Out of 12 crystals that contain hydrogen, which one has a Fermi velocity of 1.61 ×10⁵ m/s (within 0.30 ×10⁵ m/s)? To find out, we calculated the Fermi velocity for the candidates one after the other, using PBE in FLEUR. The table below lists the mean atomic mass of each candidate, which we already know.

```
candidate        mean atomic mass (u)
TiH2 (fluorite)                    17
ZrH (P4_2/mmc)                     46
VMoH (Cm)                          49
ZrH2 (fluorite)                    31
Cr2HF (P-4m2)                      31
CrH2 (fluorite)                    18
LaH2 (fluorite)                    47
InH2Cl (P6/mmm)                    38
ZrTiH2 (Pmmm)                      35
Zr2HF (P-4m2)                      51
ScNbH2 (Pmmm)                      35
SnH (P4_2/mmc)                     60
```

Among crystals that contain hydrogen, earlier results show that a higher Fermi velocity is mostly found where the mean atomic mass is higher. This guided our choice. The first candidate is VMoH, and its Fermi velocity comes out as 5.33 ×10⁵ m/s. The value is above the target, so we picked ZrH2, which has a lower mean atomic mass (31 u). Its result is 2.56 ×10⁵ m/s. The result is too high. CrH2, with a mean atomic mass of 18 u, is a candidate with a lower mean atomic mass, and it gives 3.32 ×10⁵ m/s. With CrH2 the value moved the wrong way, even though the rule of thumb said otherwise. The mean atomic mass alone does not settle it, so we went on. Since the result was too high, we chose TiH2, with a lower mean atomic mass of 17 u. It gave 1.90 ×10⁵ m/s. That is close enough, so this is the one.